Calculations with HSE06@PBE in GPAW 26.7.0 determine at which pressure the band gap of Li2S (antifluorite) reaches 4.101 eV, to within 0.020 eV. All calculations use structures previously relaxed with PBEsol. No setting other than 0, 5, 10, 15 and 20 GPa can be run.

A first calculation at 0 GPa returns 4.322 eV. An extreme setting was tried first and returned a value above the target. The search continues on the one side left, with 10 GPa, which gives 4.174 eV. A straight line through the last two runs reaches the target at about 14.9 GPa. The nearest available setting, 15 GPa, gives 4.095 eV. That result meets the target of 4.101 eV within the tolerance. The search stops after three runs.